The question was at which pressure the lattice parameter a of GaAl3N4 (P-43m) comes to 4.431 Å, within 0.006 Å. We answered it with CHGNet 0.3.0 calculations in the chgnet package. Runs can be performed at 0, 4, 8, 12 and 16 GPa, and at no other setting.

A first calculation at 8 GPa yielded 4.377 Å. So far the result is too low. It is known that pressure usually shortens the lattice parameters. The search therefore moves to 4 GPa. There the value is 4.407 Å. Drawing a straight line through the last two results gives about 0.8 GPa for the target. The closest setting available, 0 GPa, gave 4.435 Å. This lies within the tolerance of the target value. No further runs are needed.

A complete record of the runs, in the order in which they were made, is given in the table below.

| pressure (GPa) | a (Å) |
|---|---|
| 8 | 4.377 |
| 4 | 4.407 |
| 0 | 4.435 |